For Ti3Al2Ni3 (Pm), we look for the strain along [001] under uniaxial stress that brings the mean nearest-neighbour distance to 2.4931 Å, allowing a tolerance of 0.0009 Å. Each run is a PBEsol calculation in the unnamed plane-wave code. For this question, results are available only for -2, -1, 0, +1 and +2 %.

The first run, at 0 %, gives 2.4991 Å.

The result exceeds the target, and we do not yet know which way to go. So we try +2 %, where the value is 2.4903 Å.

Fitting a straight line to the last two points, we expect the target at roughly +1.4 %. The closest available choice, +1 %, yields 2.4947 Å.

Between +1 % and +2 % there is no further setting to try, and the target of 2.4931 Å sits between their results without either one being close enough. We therefore report +1 %, whose result of 2.4947 Å is the closer one. If the value changed linearly between the two, the target would be reached at about +1.4 %.